Which of 11 crystals that contain oxygen has a Young's modulus of 164.9 GPa, within 5.0 GPa? We calculate the Young's modulus for one candidate at a time with MACE-MPA-0 in MACE.

The table below gives the volume per atom for each candidate, as obtained in earlier calculations.

| candidate | structure | volume per atom (Å³) |
|---|---|---|
| ZnAu2O4 | I4_1/amd | 14.73 |
| CaBi2O6 | P4_2/mnm | 14.88 |
| TaNb3Ga4O16 | I-42m | 12.66 |
| LuYO3 | P-3m1 | 13.26 |
| Ba4BiPO | I4mm | 35.58 |
| ScTaNbAlO8 | P2 | 11.23 |
| BaSr2Hf3O9 | P4/mmm | 14.42 |
| Zn4TeSeO2 | P-42m | 18.17 |
| LaY2ScSi4O14 | C2 | 13.37 |
| GaIn2Cu3O6 | P-3m1 | 13.40 |
| LaYAl2O6 | R3 | 12.04 |

Earlier results for crystals that contain oxygen show that those with a larger volume per atom mostly have a lower Young's modulus, and we use this to guide the choice. Zn4TeSeO2 goes first, with a Young's modulus of 60.5 GPa. That is too low, so next comes a crystal with a smaller volume per atom: ScTaNbAlO8, whose volume per atom is 11.23 Å³. It gives 187.2 GPa. Drawing a straight line through the last two points, we expect the target at a volume per atom of roughly 12.45 Å³. TaNb3Ga4O16, with 12.66 Å³, is nearest among those left. Its result is 136.0 GPa. To bring the result up, we choose LaYAl2O6, whose volume per atom is smaller at 12.04 Å³. The calculation gives 171.9 GPa. After four runs, the search stops without finding the crystal. The rule behind the search places its volume per atom between 12.04 Å³ and 12.66 Å³, and no candidate left untried has a value there. The nearest we came was LaYAl2O6, with 171.9 GPa.